At which biaxial strain in the (010) plane does SnSiO4 (Cmmm) have a strain normal to the plane of 0.30 %, within 0.05 %? To be answered by rigid-ion Morse calculations in LAMMPS. Runs are available only at -1.5, -0.75, +0.75 and +1.5 %.

Start at +1.5 %. Result: -0.51 %. -0.75 % was chosen next because a crystal that is stretched in a plane usually gets thinner across it and the value so far is too low. It gives 0.27 %. This is within the tolerance around the target of 0.30 %, so the search ends here after two runs.